# The minimum direct gap of crystals that contain antimony and the search for a match

There are 12 crystals that contain antimony to choose from. We want one with a minimum direct gap of 0.683 eV, give or take 0.020 eV. Each candidate is calculated in turn with LDA in GPAW with local orbitals. These calculations start from structures that were already relaxed with rev-vdW-DF2.

One property is known from the start: the mean atomic mass. The table lists it for every candidate.

```
candidate    structure  mean atomic mass (u)
GeBi2Sb2S7       P-3m1                    80
InGe2SbSe5        P3m1                    86
GeBi2Sb2Te7      P-3m1                   136
GaGe2SbS5         P3m1                    55
GeBiSb3Te7        P3m1                   128
GeBi3SbTe7        P3m1                   143
CuSn2SbBr8        P4mm                    88
Ge2BiSbTe5        P3m1                   124
Ge2BiSbSe5        P3m1                    97
CdGeSb2Te5        P3m1                   119
ScGe2SbS5         P3m1                    52
GeBiSb3S7         P3m1                    73
```

A rule of thumb guides the next pick. In earlier results for crystals that contain antimony, those with a higher mean atomic mass mostly have a smaller minimum direct gap.

We start with GeBiSb3S7. The result is 0.345 eV. To bring the value up, we need a lower mean atomic mass. ScGe2SbS5 has 52 u and gives 0.810 eV. Fitting a straight line to the last two results gives a mean atomic mass of about 58 u. So GaGe2SbS5 is next, at 55 u. Its result is 0.511 eV. So the search comes up empty. The wanted mean atomic mass should sit between 52 u and 55 u. That follows from the results so far and from the rule that guided the search. But none of the remaining candidates lies in that range. The closest was ScGe2SbS5, with 0.810 eV.